At what biaxial strain in the (0001) plane does the density of W3Mo5N8 (P-3m1) reach 11.926 g/cm³, to within 0.030 g/cm³? This is answered with a series of r2SCAN calculations in VASP. Only the settings -3, -2, -1 and 0 % are available for runs in this workflow.

At −3 %, the initial run yields 12.288 g/cm³.

At this point the result is too high. It is known that stretching a crystal usually lowers its density, so the search moves to −1 %, obtaining 11.925 g/cm³.

As this falls within the tolerance, the search is complete after two runs.

An interpolation between the runs puts the exact target of 11.926 g/cm³ at roughly −1.01 %.